# Matching a target band gap among crystals that contain magnesium

The task is to find, among 17 crystals that contain magnesium, one with a band gap of 2.1 eV ± 0.2 eV. Candidates are calculated one by one with TPSS in VASP 6.6.1. The geometries come from an earlier relaxation with PBEsol. For all candidates the mean atomic mass is known in advance.

| candidate | structure | mean atomic mass (u) |
|---|---|---|
| MgMoO4 | I4_1/amd | 31 |
| Mg3Cd2Te2Se3 | R3m | 79 |
| Sr4MgHf3O10 | I-4m2 | 59 |
| MgTiS3 | R-3 | 34 |
| MgSiO3 | C2/m | 20 |
| Mg3Hg2SeS4 | R3m | 68 |
| MgSn2PbO6 | P4/mmm | 56 |
| LuMg2 | P6_3/mmc | 75 |
| MgCd3Te4 | P-4m2 | 109 |
| Sr4MgTi3O10 | I-4m2 | 38 |
| MgHfAl4N6 | Cm | 33 |
| Rb2LuYMg8Sb8 | C2/m | 80 |
| Mg5Cd3S8 | P-4 | 45 |
| Mg3Cu3P4 | P-43m | 39 |
| MgZn3SeS3 | Cm | 49 |
| Mg3CdO4 | Pm-3m | 31 |
| MgAl4SnN6 | Cm | 28 |

Earlier results on crystals that contain magnesium give a trend. Where the mean atomic mass is higher, the band gap is mostly smaller. The choice of candidate follows it.

The first candidate is MgMoO4. Its band gap comes out at 3.8 eV.

The result lies above the target. Next is MgSn2PbO6, with a higher mean atomic mass of 56 u. It gives 2.0 eV.

This is the crystal that was sought. The search ends.